## The volume per atom of crystals of three elements: a targeted search

Which of 13 crystals of three elements has a volume per atom of 20.4 Å³, within 0.6 Å³? The volume per atom was calculated for one candidate at a time with rev-vdW-DF2 in CP2K 2026.2.

The table below lists the mean atomic mass of each candidate, which is already known.

```json
[
  {"candidate": "CaTiO3", "structure": "Amm2", "mean atomic mass (u)": 27.19},
  {"candidate": "VMoC", "structure": "P3m1", "mean atomic mass (u)": 52.97},
  {"candidate": "Sc2Ge2Se5", "structure": "P-3m1", "mean atomic mass (u)": 70.00},
  {"candidate": "TaInSe4", "structure": "P-6m2", "mean atomic mass (u)": 101.94},
  {"candidate": "ZrPtS4", "structure": "P2/m", "mean atomic mass (u)": 69.09},
  {"candidate": "WMoS4", "structure": "Pm", "mean atomic mass (u)": 68.01},
  {"candidate": "TiTaN2", "structure": "P-6", "mean atomic mass (u)": 64.21},
  {"candidate": "AlCuS2", "structure": "I-42d", "mean atomic mass (u)": 38.66},
  {"candidate": "NaInO", "structure": "P4/mmm", "mean atomic mass (u)": 51.27},
  {"candidate": "Ge3SnC4", "structure": "P3m1", "mean atomic mass (u)": 48.08},
  {"candidate": "Hg2IBr", "structure": "I4mm", "mean atomic mass (u)": 152.00},
  {"candidate": "BaLiAs", "structure": "P-6m2", "mean atomic mass (u)": 73.06},
  {"candidate": "ZrHfO4", "structure": "I4_1/a", "mean atomic mass (u)": 55.62}
]
```

Earlier results for crystals of three elements show that those with a higher mean atomic mass mostly have a larger volume per atom. This tendency guides the choice of the next candidate.

For TiTaN2, the first candidate, the calculated volume per atom is 10.9 Å³. To raise the result, a candidate with a higher mean atomic mass is needed. TaInSe4, at 101.94 u, gives 24.3 Å³. To lower the result, a candidate with a lower mean atomic mass is needed. BaLiAs, at 73.06 u, gives 27.1 Å³. Against the rule of thumb, BaLiAs takes the result further from the target. This indicates that the mean atomic mass does not account for everything, and the search is continued. The next candidate is WMoS4, selected for its lower mean atomic mass of 68.01 u, since the previous value was too high. Its result is 18.2 Å³. As the result falls short of the target, the search moves to a higher mean atomic mass. The next candidate, Sc2Ge2Se5 (70.00 u), yields 23.8 Å³. The value lies above the target. ZrPtS4, whose mean atomic mass is lower at 69.09 u, is therefore calculated next and gives 20.3 Å³. This is the crystal that was looked for, and the search concludes after six runs.